This memo tracks a search on MgZnCdO3 (P3m1). The thickness of a film with (11-20) faces is varied until the band gap is 0.935 eV within 0.020 eV. All runs use PBEsol in VASP. The run grid is fixed at 4.6, 6.2, 7.7 and 9.3 Å. Points between these settings cannot be run.

We begin at 6.2 Å and get 0.997 eV. Too high. The direction is not yet known. A probe at 4.6 Å gives 1.169 eV. The change made it worse. We reverse and run at 7.7 Å. It gives 0.924 eV. This falls within the tolerance, and the search is done.